Among 8 crystals of space group Pa-3, a crystal with a maximum zone-centre phonon frequency without LO shift of 964.0 cm⁻¹ within 30.0 cm⁻¹ is sought. The maximum zone-centre phonon frequency without LO shift is obtained for one candidate after another from r2SCAN calculations in the unnamed plane-wave code. The following table summarises the mean nearest-neighbour distance of the candidates, taken from earlier calculations.

| candidate | mean nearest-neighbour distance (Å) |
|---|---|
| GeN2 | 1.6387 |
| InP | 2.5264 |
| InAs | 2.6167 |
| CdO2 | 1.7603 |
| InSb | 2.8181 |
| HgO2 | 1.7729 |
| PtSb2 | 2.6970 |
| InN | 2.1303 |

Previous results for crystals of space group Pa-3 suggest that a larger mean nearest-neighbour distance is mostly accompanied by a lower maximum zone-centre phonon frequency without LO shift. The next candidate is chosen on this basis.

The initial candidate is HgO2, which gives 808.8 cm⁻¹. To raise the result, the next crystal has a smaller mean nearest-neighbour distance: GeN2, at 1.6387 Å. Its calculation gives 983.7 cm⁻¹. The crystal sought has thus been found after two runs.